For IrTe6Br3 (R-3c), the question is which strain along [0001] under uniaxial stress gives a volume per atom of 31.20 Å³, to within 0.02 Å³. It is answered with rev-vdW-DF2 calculations in VASP 6.6.1. The available settings are limited to -0.75, 0, +0.75 and +1.5 %.

A first run at 0 % yields 31.07 Å³. Because stretching a crystal usually gives it more volume, a value that is too low points towards +0.75 %. That setting yields 31.19 Å³. The search ends at +0.75 %: 31.19 Å³, within tolerance, after two runs.